Our aim was to tune the share of As replaced by P until the lattice parameter c of Ga2In2Sb3As (Cm) came within 0.0040 Å of 7.5484 Å. All runs were done in the unnamed plane-wave code with PBEsol. Our choice was restricted to the settings we could actually run, which were 0, 33.3, 66.7 and 100 %.

The first run, at 33.3 %, gives 7.5991 Å.

This is too high, and one run cannot tell us which way to go, so we tried 100 % next. It gives 7.5494 Å. That lies within the tolerance of the target, so no more runs are needed.